ReWO6 (P4/mmm): search over biaxial strain in the (001) plane for a target density

Target for ReWO6 (P4/mmm): a density of 6.899 g/cm³, within 0.010 g/cm³. I change the biaxial strain in the (001) plane and calculate each setting with SevenNet-0 in SevenNet. The settings open to me are -0.75, 0, +0.75 and +1.5 %, and nothing else.

Run 1 at −0.75 %: 6.996 g/cm³. So far the result is too high. I know that stretching a crystal usually lowers its density, so the next setting to try was +0.75 %. It gave 6.810 g/cm³. By a straight line through the last two results, the target lies at about +0.03 %. I ran the nearest setting, 0 %, and got 6.902 g/cm³. This is within tolerance, so the search ends after three runs.